This search looks for the pressure at which CaPd2 (cubic Laves) reaches a mean nearest-neighbour distance of 2.822 Å, within 0.002 Å. I ran the calculations with r2SCAN in VASP 6.6.1. The available settings are limited to 0, 1.5, 3, 4.5 and 6 GPa, and I have no runs at any other value.

I began with a run at 4.5 GPa, which gave 2.834 Å. The last value was too high. Because pressure usually brings the atoms closer together, I chose 6 GPa for the next run, and it gave 2.823 Å. The result lies within the tolerance of the target, so no further runs are needed.